Finding the biaxial strain in the (001) plane that gives LaP (rock salt) a chosen strain normal to the plane

We want to know at which biaxial strain in the (001) plane the strain normal to the plane of LaP (rock salt) comes to 0.51 %, allowing a deviation of 0.10 %. Calculations with PET-OMAD-S in UPET 0.3.1 give the answer. The set of allowed settings is limited to -3, -1.5, +1.5 and +3 %.

The search begins with a run at -3 %, which gives 1.30 %. At this point the value is too high. It is known that a crystal that is stretched in a plane usually gets thinner across it, so the search moves to +1.5 %. The result there is -0.47 %. A linear estimate from the last two runs puts the target near -1.0 %. The nearest setting we can use is -1.5 %. It gives 0.56 %. With this result close enough to 0.51 %, the search ends after three runs.